Target maximum zone-centre phonon frequency without LO shift among crystals of space group Pmmn

We search 9 crystals of space group Pmmn for a maximum zone-centre phonon frequency without LO shift of 640.49 cm⁻¹ within 20.00 cm⁻¹. The maximum zone-centre phonon frequency without LO shift of each candidate is calculated separately with PET-OMat-S in UPET.

We list the bulk modulus of the candidates in the table below. The values are taken from earlier calculations.

| candidate | bulk modulus (GPa) |
|---|---|
| Cu3Pb | 70 |
| CoCu2Sn | 130 |
| WSiGe | 186 |
| ZrTiC2 | 224 |
| ScInN2 | 177 |
| HfNbN2 | 286 |
| NiCu2Sn | 126 |
| NbVNi4 | 196 |
| Cu3Bi | 87 |

Among crystals of space group Pmmn, a higher bulk modulus mostly goes with a higher maximum zone-centre phonon frequency without LO shift. This is known from earlier results. We use it to choose the next candidate.

The first calculation, for Cu3Bi, gives 213.78 cm⁻¹.

Too low a result calls for a higher bulk modulus. The candidate ZrTiC2, at 224 GPa, gives 645.56 cm⁻¹.

The result agrees with the target of 640.49 cm⁻¹ within the tolerance. This crystal is the one looked for.